## Target transverse speed of sound: candidates from crystals of three elements

The question is which of 11 crystals of three elements has a transverse speed of sound of 2.892 km/s, to within 0.100 km/s. The transverse speed of sound is calculated for one candidate at a time with MACE-MPA-0 in MACE. The mean nearest-neighbour distance of each candidate is known from earlier calculations:

| candidate | mean nearest-neighbour distance (Å) |
|---|---|
| Ti3MoSi2 (Fmm2) | 2.5587 |
| Cu3BiS4 (P-43m) | 2.3379 |
| Al4CuAu (Cccm) | 2.6167 |
| BaTaO3 (cubic perovskite) | 2.2383 |
| Na5Sr2As3 (I4/mmm) | 3.1128 |
| NaLiS2 (P3m1) | 2.4644 |
| Ru2SiGe (P4/mmm) | 2.5637 |
| SrSnPb2 (P4/mmm) | 3.5260 |
| TaNbC2 (Pm) | 2.1743 |
| SiGe4C5 (Cm) | 1.8657 |
| Al3GaPt2 (Pn-3m) | 2.5762 |

Previous results suggest that, for crystals of three elements, the transverse speed of sound is mostly lower where the mean nearest-neighbour distance is larger. Candidates are picked with this in mind. We begin with SiGe4C5. Its transverse speed of sound is calculated as 4.100 km/s. That is too high, so a crystal with a larger mean nearest-neighbour distance is next: NaLiS2, whose mean nearest-neighbour distance is 2.4644 Å. It gives 2.332 km/s. Linear estimate from the last two results: a mean nearest-neighbour distance of about 2.2748 Å. The closest remaining candidate is BaTaO3, at 2.2383 Å, which gives 2.894 km/s. This crystal is the one sought, and the search ends.